Search over biaxial strain in the (11-20) plane for the median optical transition energy of BaO (NiAs type)

Calculations with r2SCAN (shifted to the revM06 gap) in VASP determine the biaxial strain in the (11-20) plane at which the median optical transition energy of BaO (NiAs type) comes to 11.093 eV, within 0.005 eV. The available settings are limited to -2.4, -1.6, -0.8 and 0 %.

The first run, at 0 %, gives 11.017 eV. With the extreme setting, the first result was too low. The search therefore continued on the one remaining side with −1.6 %, which gave 11.091 eV. This meets the target of 11.093 eV within the tolerance, and the search stops after two runs.